Runs with PET-OMat-S in UPET are used to find the strain along [100] under uniaxial stress at which YScN2 (P4/mmm) reaches a volume per atom of 13.23 Å³. A deviation of up to 0.02 Å³ is accepted. We can run at -4.5, -3, -1.5 and 0 %. No other settings are possible.

The first run, at -1.5 %, gives 13.11 Å³. The value so far is too low. We know that stretching a crystal usually gives it more volume. This points to 0 % as the next setting. It gives 13.23 Å³. The target of 13.23 Å³ is reached at 0 %, where the value is 13.23 Å³.